### Selection of films with (010) faces by ionisation energy

Which of 9 films with (010) faces has an ionisation energy of 4.9 eV, to within 0.1 eV? To answer this, the ionisation energy is calculated for individual candidates in turn, using r2SCAN in VASP 6.6.1. The geometries were taken from an earlier relaxation with PBE. Earlier calculations provide the band gap for each candidate. These values are given in the following table.

| candidate | crystal structure | film | band gap (eV) |
|---|---|---|---|
| BiSI(010) | Pnma | 4.2 Å | 2.21 |
| Ga3In2P5(010) | Cm | 8.0 Å | 1.59 |
| BiSb3Te3Se3(010) | Cm | 8.3 Å | 1.12 |
| YIn2N3(010) | Immm | 9.7 Å | 0.68 |
| GaInN2(010) | Cm | 6.8 Å | 1.10 |
| TlAgTe(010) | Pnma | 9.9 Å | 1.53 |
| LiSbSe2(010) | Cm | 11.4 Å | 0.83 |
| GeSnO4(010) | P2_1/c | 9.4 Å | 2.00 |
| Si4GeC3(010) | Cm | 8.1 Å | 0.69 |

The selection relies on a trend seen in earlier results for films with (010) faces: those with a larger band gap mostly have a higher ionisation energy. A first calculation, for LiSbSe2(010), gives 5.1 eV. With the result too high, a candidate with a smaller band gap is selected, namely Si4GeC3(010) at 0.69 eV. It yields 4.9 eV. This is the crystal that was sought, and the search ends.